We search for the strain along [001] under uniaxial stress that brings the transverse strain of CuSbS2 (Pnma) to -0.28 % within 0.03 %, using PBEsol in the unnamed plane-wave code. We can run calculations only at -1, -0.5, +0.5 and +1 %.

The first run, at -0.5 %, gives 0.15 %. The current result is too high, and a crystal that is stretched in one direction usually shrinks across it. The search therefore tries +0.5 % next and obtains -0.15 %. A straight line through the last two runs reaches the target at about +0.93 %. The nearest available setting is +1 %, which gives -0.29 %. This lies within the tolerance around the target of -0.28 %, so the search stops after three runs.